The search concerns Si9Ge5 (R3m) and asks which biaxial strain in the (10-10) plane brings its strain normal to the plane to -0.25 %, within 0.05 %. The answer is obtained from PBEsol calculations in the unnamed code. Calculations are available only at -1, -0.5, +0.5 and +1 %.

The first run, at +1 %, gives -0.50 %. A crystal that is stretched in a plane usually gets thinner across it, as is known. As the value so far is too low, the search continues with -0.5 %, which produces 0.27 %. A straight line through the two most recent results suggests the target near +0.51 %. The closest available setting is at +0.5 %, and there the value is -0.25 %. This satisfies the tolerance. The search therefore ends, having required three runs in total.